# Search for the share of S replaced by Se at which Na3BS3 (C2/c) reaches a target mean nearest-neighbour distance

The share of S replaced by Se at which the mean nearest-neighbour distance of Na3BS3 (C2/c) equals 2.3344 Å within 0.0070 Å is sought. Calculations are carried out with r2SCAN+D3(BJ) in GPAW 26.7.0. Only the settings 0, 33.3, 66.7, 83.3 and 100 % are available for runs.

Starting at 66.7 %, the first result is 2.3023 Å. The value obtained so far lies below the target. To determine the direction in which to proceed, a run at 33.3 % is added, and 2.2654 Å is obtained. From a linear estimate based on the last two results, the target is expected near 96 %. The closest setting that can be used is 100 %, where 2.3735 Å is obtained. The last two runs are joined by a straight line, which meets the target at roughly 76 %. A run at 83.3 %, the nearest available setting, yields 2.3369 Å. At 83.3 %, the calculated value of 2.3369 Å is sufficiently close to the target, so no further runs are needed.